The question here is at which biaxial strain in the (100) plane the volume per atom of ZrSiO4 (I4_1/amd) reaches 10.76 Å³, within 0.04 Å³. We answer it with PET-OMAD-S+D3(BJ) calculations in UPET. The available settings are limited to -1.5, 0, +1.5 and +3 %.

The first run, at +1.5 %, gives 11.00 Å³. Our current value is too high, and stretching a crystal usually gives it more volume. The search therefore moves to −1.5 %, which gives 10.53 Å³.

The last two runs, joined by a straight line, put the target at roughly 0.0 %. At 0 %, the closest setting to that, the result is 10.76 Å³. This is close enough to the target, and no further runs are needed.